Finding the right band gap among crystals of space group I-42d

Among 10 crystals of space group I-42d, is there one whose band gap comes to 3.05 eV, within 0.08 eV? The band gap of each candidate is worked out in turn, using HSE06 in VASP 6.6.1. Before any of these values were calculated, the structures were relaxed using PBE. The mean atomic mass of each candidate is already known, and is listed below.

<table>
<tr><th>candidate</th><th>mean atomic mass (u)</th></tr>
<tr><td>LiGaTe2</td><td>83.0</td></tr>
<tr><td>Al2BiSb</td><td>96.2</td></tr>
<tr><td>MgGeAs2</td><td>61.7</td></tr>
<tr><td>LiAlTe2</td><td>72.3</td></tr>
<tr><td>La2CdTe4</td><td>128.7</td></tr>
<tr><td>CdBi2S4</td><td>94.1</td></tr>
<tr><td>LiCuH2</td><td>18.1</td></tr>
<tr><td>TlCuSe2</td><td>106.5</td></tr>
<tr><td>LiInTe2</td><td>94.2</td></tr>
<tr><td>Hf2SiN4</td><td>63.0</td></tr>
</table>

Previous results for crystals of space group I-42d suggest a useful rule: where the mean atomic mass is higher, the band gap is mostly smaller. The search makes use of this.

First up is TlCuSe2: its band gap comes out at 0.00 eV. That is too low, so the next candidate should have a lower mean atomic mass: LiCuH2, with 18.1 u. It gives 3.01 eV. That settles it: this is the crystal that meets the target of 3.05 eV.